Calculations with PBE in VASP serve to find the shear strain between [010] and [001] that brings the band gap of AlB4SbAs4 (Cm) to 0.60 eV, to within 0.01 eV. Calculations are available only at 0, +1.5, +3 and +4.5 %, so the answer must be chosen from these settings.

In the first run, at 0 %, the value obtained is 0.62 eV. The opening run, at the outermost setting, returned a value that is too high. The remaining candidates all lie on one side of it, so +1.5 % follows, with a result of 0.60 eV. This agrees with the target of 0.60 eV within the tolerance, so the search ends after two runs.